AuSn4 (Ccce): adjusting biaxial strain in the (010) plane to reach a given mean nearest-neighbour distance

The question is which biaxial strain in the (010) plane gives AuSn4 (Ccce) a mean nearest-neighbour distance of 2.9365 Å, allowing a deviation of 0.0010 Å. I answer it with CP2K, at the PBE level. Calculations can be done at -0.8, 0, +0.8 and +1.6 % and at no other settings.

Beginning with 0 %, I get 2.9251 Å. Because stretching a crystal usually moves its atoms apart, a value that is too low tells me which side to search. I choose +0.8 % and obtain 2.9288 Å. The direction was right but the step too short. At +1.6 %, further on, the result is 2.9368 Å. With this value inside the tolerance, the search is complete after three runs.